The question to be answered is which of 10 crystals of space group C2 has a minimum direct gap of 1.910 eV, within 0.200 eV. The minimum direct gap is calculated for one candidate at a time with PBEsol in GPAW 26.7.0. Before the values were computed, the structures were relaxed with r2SCAN. The mean atomic mass of each candidate is already known and is listed below.

```
candidate   mean atomic mass (u)
In2Au2SeS3                 99.84
Al2Ga3Sb5                  87.19
Ge2Se3S                    69.04
LaScSi2O7                  32.00
Li2In2SeS3                 52.33
SiGe3O8                    31.16
Mg2SiSnN4                  31.43
In2Ag2SeS3                 77.57
Ga6Sb2AsP3                 69.14
TiSi2O6                    22.23
```

Among crystals of space group C2, a higher mean atomic mass has mostly been found to go with a smaller minimum direct gap. The choice of candidates is guided accordingly. In2Ag2SeS3 is calculated first. The result is 0.209 eV. Since the result falls short of the target, the next candidate should have a lower mean atomic mass. Li2In2SeS3 is chosen (52.33 u), and 1.960 eV is obtained. The crystal sought has thus been found, after two runs.